### Finding a given band gap among crystals that contain tellurium

A band gap of 0.460 eV, within 0.040 eV, is sought among 8 crystals that contain tellurium. The band gap of each candidate is obtained separately from an LDA calculation in PySCF. The geometries are taken from an earlier relaxation carried out with HSE06.

The mean atomic mass of every candidate is already known and is listed below.

| candidate | structure | mean atomic mass (u) |
|---|---|---|
| ZnTe | zinc blende | 96 |
| Al2GaCd3Sb3Te3 | Cm | 101 |
| CaCu2Te2 | P-3m1 | 84 |
| AlCdSbTe | R3m | 97 |
| CdAg2SnTe3S | P1 | 108 |
| GaCdSbTe | R3m | 108 |
| Ge2TeSe | R3m | 88 |
| CdAg2SnTe3S | Cm | 108 |

The choice is guided by earlier results for crystals that contain tellurium, in which the band gap mostly falls as the mean atomic mass rises. The crystal CdAg2SnTe3S (Cm) comes first, and its band gap turns out to be 0.000 eV. As the result is too low, the search moves to a lower mean atomic mass and takes AlCdSbTe (97 u), which comes out at 0.838 eV. Following a straight line through the last two results, the target should lie at a mean atomic mass of about 102 u. The nearest candidate still available is Al2GaCd3Sb3Te3, with 101 u, and it gives 0.466 eV. The value is close enough to the target of 0.460 eV, so the search ends with this crystal.